Searching among sheets that contain cadmium for a chosen energy above the bulk

This search asks which of 10 sheets that contain cadmium reaches an energy above the bulk of 0.289 J/m², with a tolerance of 0.005 J/m². The calculations use rev-vdW-DF2 in VASP and treat the candidates one by one.

For each candidate we also know the mean nearest-neighbour distance from previous calculations. These values are collected in the following table.

```
candidate          form  mean nearest-neighbour distance (Å)
CdPbBr4        2 layers                               2.8589
CdSnI3Br   single layer                               2.9642
CdPbO2         2 layers                               2.2552
CdCl2      single layer                               2.6561
CdPSe3         2 layers                               2.3400
CdSnTeSe       3 layers                               2.7833
CdCoCl4    single layer                               2.4792
CdPb3O4    single layer                               2.3032
CdSnP2S6       2 layers                               2.1989
CdSnCl4    single layer                               2.6984
```

To choose among the candidates, we rely on earlier results for sheets that contain cadmium. In those, a larger mean nearest-neighbour distance has mostly been accompanied by a lower energy above the bulk. For CdPb3O4, the first candidate, the result is 0.307 J/m². The result is too high. Following our rule, we turn to CdPSe3, which has a larger mean nearest-neighbour distance of 2.3400 Å, and obtain 0.291 J/m². This crystal therefore meets the target of 0.289 J/m² within the tolerance, and the search stops after two runs.